# Searching among crystals of space group Cmmm for a chosen formation energy

Among 14 crystals of space group Cmmm, is there one whose formation energy comes to -2.7548 eV/atom, within 0.1000 eV/atom? The formation energy of each candidate is worked out in turn, using PBEsol in the unnamed code.

The table that follows sets out the mean nearest-neighbour distance for each candidate, taken from earlier calculations.

```
candidate,mean nearest-neighbour distance (Å)
Al5Co2Pt3,2.511
VPF,2.115
HfTa,2.912
TaAl6W,2.693
ScWO4,1.969
Ta3NbC4,2.214
AlWSe2S2,2.385
Ti2NbVN4,2.087
Hf4C3O,2.269
Sc2BiF9,2.040
TiW7,2.724
MnFeNi6,2.458
NbVO4,1.969
ScTaO4,1.994
```

Looking at earlier results for crystals of space group Cmmm, a larger mean nearest-neighbour distance generally comes with a higher formation energy. This trend, limited to crystals of space group Cmmm, shapes the search.

First up is TaAl6W: its formation energy comes out at -0.2137 eV/atom. To bring the value down, the next choice has a smaller mean nearest-neighbour distance: Ti2NbVN4, at 2.087 Å, giving -1.5370 eV/atom. Too high, so we turn to a smaller mean nearest-neighbour distance, choosing ScWO4 (1.969 Å), which gives -2.6941 eV/atom. This is the crystal being sought, so the search ends here.